The goal is a density of 2.82 g/cm³, within 0.06 g/cm³, for MgSe (NiAs type), and the setting we vary is the share of Se replaced by S. All runs use PBEsol in VASP. The calculations can only be carried out at 0, 16.7, 66.7, 83.3 and 100 %, so the answer has to come from among these settings.

Starting from 83.3 %, the result is 2.97 g/cm³.

Because the result is too high and the trend is not yet known, a second calculation follows at 100 %, with 2.68 g/cm³. We have to stop here without a match. The settings 83.3 % and 100 % sit next to each other, and their results bracket the target of 2.82 g/cm³, but both miss it by more than the tolerance allows. The better one is 100 %, at 2.68 g/cm³, and a straight line between them crosses the target near 92 %.